In this example we wanted to know at which biaxial strain in the (001) plane the band gap of MgZnSe2 (P-4m2) reached 1.775 eV, within 0.008 eV. We answered this with WC calculations in SIESTA 5.4.2. We could only run calculations at 0, +0.75, +1.5 and +2.25 %, so we limited the search to these settings.

The first run, at 0 %, gave 1.817 eV.

We had started at one end of the range, and the result there was already too high. Because no setting lay further out on that side, the search could only continue in the other direction. The next run used +0.75 % and returned 1.776 eV.

Since this was close enough to the target of 1.775 eV, no further runs were needed.